Here the question is which of 8 crystals that contain rhenium reaches a shear modulus of 38.2 GPa, within 7.0 GPa. We answer it by calculating one candidate after another with PBEsol in Quantum ESPRESSO.

The table below collects the formation energy of every candidate, taken from earlier calculations.

| candidate | structure | formation energy (eV/atom) |
|---|---|---|
| VRe | CsCl type | -0.36 |
| LiRePb2O6 | Fm-3m | -1.56 |
| Os7Re | P-6m2 | -0.05 |
| TaRe2 | CdI2 type | -0.04 |
| V2ReW | Heusler | -0.25 |
| OsRe7 | P-6m2 | -0.03 |
| NaReO4 | I4_1/a | -1.85 |
| ReTeS | F-43m | -0.41 |

The search draws on a trend among crystals that contain rhenium: in earlier results, those with a higher formation energy mostly show a higher shear modulus.

We begin with NaReO4 and obtain 13.5 GPa. Too low, so we pick a crystal with a higher formation energy. The choice is LiRePb2O6, at -1.56 eV/atom, which gives 42.2 GPa. This meets the target of 38.2 GPa, so this crystal is the one sought.